Using vdW-DF-C09 in SIESTA, we determine the strain along [1-100] under uniaxial stress at which W2Se3S (P3m1) attains a mean nearest-neighbour distance of 2.5007 Å, to within 0.0005 Å. We compute this quantity only at -1.5, -1, -0.5 and 0 %.

At 0 %, the calculation yields 2.5079 Å. So far the value is too high. The known trend that stretching a crystal usually moves its atoms apart points toward -0.5 %, and the run there produces 2.5043 Å. From a linear estimate, the target lies at about -1.00 %. The nearest setting we can use is -1 %, and it yields 2.5008 Å. This run satisfies the tolerance and completes the search.